Biaxial strain in the (0001) plane required for a target in-plane stress in FeCO3 (R-3c)

At which biaxial strain in the (0001) plane does the in-plane stress of FeCO3 (R-3c) reach 1.836 GPa, within 0.400 GPa? This is answered with PBEsol calculations in Quantum ESPRESSO 7.5. Runs are available only at -1.6, -0.8, +0.8 and +1.6 %.

At +1.6 % the result is 3.814 GPa.

More stretching needs more tensile stress. With the value too high, the next run uses +0.8 % and gives 1.933 GPa.

The result lies within tolerance. Total: two runs.